### A target minimum direct gap in crystals of space group P-3m1

Take 15 crystals of space group P-3m1. We're looking for a minimum direct gap of 0.489 eV, to within 0.100 eV. We compute one candidate at a time, with HSE06 in VASP.

Earlier calculations gave the formation energy for every candidate. The table lists them.

| candidate | formation energy (eV/atom) |
|---|---|
| CdPb2SeS2 | -0.562 |
| Li6Br3N | -1.192 |
| Hf2CN4 | -1.258 |
| SrMg2As2 | -1.109 |
| Sr2CaTe3 | -1.907 |
| Sr2CaS3 | -2.294 |
| Ba2MgO3 | -2.376 |
| LuYN2 | -1.908 |
| Sn2PbTe3 | -0.337 |
| CaCu2Se2 | -1.042 |
| Mg4ZnHgO6 | -2.104 |
| Mg4ZnSnO6 | -2.170 |
| CaCu2Te2 | -0.827 |
| Ba3Zr2PbO9 | -2.903 |
| SiSn | 0.135 |

In crystals of space group P-3m1, earlier results link the two the other way round. A higher formation energy mostly means a smaller minimum direct gap. We let that steer the choice.

1. Start with Ba2MgO3. It comes out at 3.708 eV.
2. Above target. Next is Sn2PbTe3, whose formation energy is higher, at -0.337 eV/atom. We get 0.524 eV.

That matches 0.489 eV. This is the one. It took two runs.